Which biaxial strain in the (10-10) plane puts the mean nearest-neighbour distance of ScGaInN3 (P3m1) where I want it

Goal: a mean nearest-neighbour distance of 2.17 Å for ScGaInN3 (P3m1), within 0.01 Å, by tuning the biaxial strain in the (10-10) plane. Calculations: PBEsol in VASP. I can only run the calculations at -2.4, -1.6, -0.8 and 0 %.

At 0 % the result is 2.21 Å.

So far the result is too high. I know that stretching a crystal usually moves its atoms apart, so the next setting to try was -1.6 %. It gave 2.17 Å. Close enough to 2.17 Å. Search done.